**Selecting, from crystals of space group P3m1 that contain sulfur, a crystal of given band gap**

The question considered here is which of 8 crystals of space group P3m1 that contain sulfur reaches a band gap of 1.78 eV to within 0.05 eV. Calculations in VASP with AM05+U address it, candidate by candidate. Previous calculations have established the volume per atom of each candidate. The table below presents these values.

```
candidate   volume per atom (Å³)
Zn2Pb2SeS3                  26.1
Zn2Hg2SeS3                  22.8
Mg2Zn2SeS3                  21.4
MgZn3Se2S2                  21.5
Zn2Cd2SeS3                  22.6
Zn3CdSe2S2                  22.0
Zn2CdS3                     20.6
Zn3HgSe2S2                  22.1
```

For crystals of space group P3m1 that contain sulfur, previous results suggest that the volume per atom and the band gap tend to move in opposite directions: those with a larger volume per atom mostly have a smaller band gap. This serves as a guide in the present search.

1. As the first candidate, Zn2Pb2SeS3 is calculated, yielding a band gap of 0.70 eV.
2. Since the result falls short of the target, the next candidate is chosen with a smaller volume per atom. This is Zn2Hg2SeS3, with a volume per atom of 22.8 Å³, and its calculation yields 0.40 eV.
3. With Zn2Hg2SeS3, the result diverged from the target in spite of the rule of thumb, which suggests that more than the volume per atom is involved. Since the result falls short of the target, the next candidate is chosen with a smaller volume per atom. This is Zn2CdS3, with a volume per atom of 20.6 Å³, and its calculation yields 1.77 eV.

The deviation from the target lies within the tolerance. This crystal is accordingly the one sought, found after three runs.